## Crystals of space group P4/mmm: looking for a chosen minimum direct gap

Among 9 crystals of space group P4/mmm, we want one whose minimum direct gap comes to 2.5 eV, within 0.1 eV. Calculations run one candidate at a time with TASK in GPAW. The geometries come from an earlier relaxation with PBEsol.

The mean atomic mass of each candidate is known beforehand and is shown below.

```
candidate	mean atomic mass (u)
HfPbSO2	89.95
Ba2ZrSnO6	58.06
ZrSnPb2O6	72.03
Ca2ZrSnO6	38.61
Sr2HfTiO6	49.76
BaSrTi2O6	41.67
Mg2SO	24.17
Ba2HfTiO6	59.70
NaLaTi2O6	35.36
```

Among crystals of space group P4/mmm, a higher mean atomic mass has mostly gone with a smaller minimum direct gap in earlier results. We use that to guide the choice.

We start with Mg2SO, which gives a minimum direct gap of 5.8 eV. The value lies above the target, and HfPbSO2, whose mean atomic mass of 89.95 u is higher, is tried next. The result is 2.5 eV. That matches the target of 2.5 eV, and the search ends after two runs.